## Setting the volume per atom of AlP (zinc blende) by biaxial strain in the (111) plane

We want the biaxial strain in the (111) plane at which AlP (zinc blende) has a volume per atom of 20.8 Å³, give or take 0.1 Å³. I used PBEsol in VASP to find it. The settings available to me are 0, +1, +2 and +3 %, and nothing in between.

The first run, at 0 %, gives 20.5 Å³. The current value is too low. The relevant fact here is that stretching a crystal usually gives it more volume. Following it, the next setting is +2 %. That run gives 21.1 Å³. From the last two runs, a linear estimate gives about +1.0 %. The closest available choice is +1 %. The result there is 20.8 Å³. That is close enough to the target of 20.8 Å³, and I stopped there.